# A crystal with a chosen bulk modulus among crystals that contain arsenic

Among 15 crystals that contain arsenic, which one has a bulk modulus of 90.6 GPa to within 2.0 GPa? I find out by calculating candidates one by one with MACE-MPA-0, in MACE.

For each candidate, the table gives its volume per atom from earlier calculations.

```
candidate,structure,volume per atom (Å³)
Al3SbAsP,Pmm2,24.160
ZrHfNi8As4,Cmmm,13.536
Ga3InAsN3,Amm2,15.278
GaIn3SbAs2P,Pm,28.745
Al2Ga2SbAs2P,Cm,24.204
La3Pd3As4,I-43d,22.862
FeSiAs,half-Heusler,14.018
Ga2In3Sb4As,R3m,32.373
GaIn5As4P2,Pm,27.626
GaAs,rock salt,18.955
Al3Sb3As4P2,Cm,24.537
Ag6AsPO6,R3,14.380
ZnSnAsP,P3m1,24.947
In4SbAs3,P-43m,31.338
Al4GaAs4P,R3m,22.887
```

Among crystals that contain arsenic, a larger volume per atom has mostly gone with a lower bulk modulus in earlier results. I let this guide which candidate to try. Beginning with Al2Ga2SbAs2P, I get 67.2 GPa. The result stays under the target, so the next candidate should have a smaller volume per atom. For La3Pd3As4, with 22.862 Å³, I get 69.2 GPa. The value falls short of the target. Next comes GaAs, with a smaller volume per atom of 18.955 Å³, and it gives 74.5 GPa. Too low. I therefore pick Ga3InAsN3, whose volume per atom is smaller at 15.278 Å³, and obtain 90.6 GPa. This is the crystal I was looking for.